## Tuning the volume per atom of Ga2CS (R3m) by strain along [0001] under uniaxial stress

For Ga2CS (R3m), the strain along [0001] under uniaxial stress is sought at which the volume per atom comes to 16.209 Å³, with a tolerance of 0.030 Å³. Each run uses PET-OMat-S as implemented in UPET. The available runs are restricted to the settings -2, -1, 0, +1 and +2 %.

At +2 %, the first run yields 16.726 Å³. As the current value is too high and stretching a crystal usually gives it more volume, the search moves to 0 %. The result there is 16.453 Å³.

Drawing a straight line through the two most recent results gives about -1.8 % for the target. The run at -2 %, the nearest available setting, gives 16.219 Å³. The value is within the tolerance of the target, so the search stops here, after three runs in total.